### Finding the share of Ti replaced by V that gives Ti2N (I4_1/amd) a chosen density of states near the Fermi level

Here the density of states near the Fermi level of Ti2N (I4_1/amd) should come out at 0.475 states/eV per atom, within 0.004 states/eV per atom. The unknown is the share of Ti replaced by V. We search for it with v2-sregTM runs in VASP 6.6.1. Before these calculations, each crystal structure had been relaxed with r2SCAN. We can only run the calculations at 0, 5, 12.5 and 25 %.

Run one, at 5 %, returns 0.498 states/eV per atom. The result lies above the target, and one run gives no direction. So we also run at 12.5 %, which gives 0.531 states/eV per atom.

The last step was in the wrong direction. We try 0 % instead, on the other side, which gives 0.474 states/eV per atom. That is close enough to 0.475 states/eV per atom. The search stops after three runs. If the runs are interpolated, exactly 0.475 states/eV per atom falls at about 0.21 %.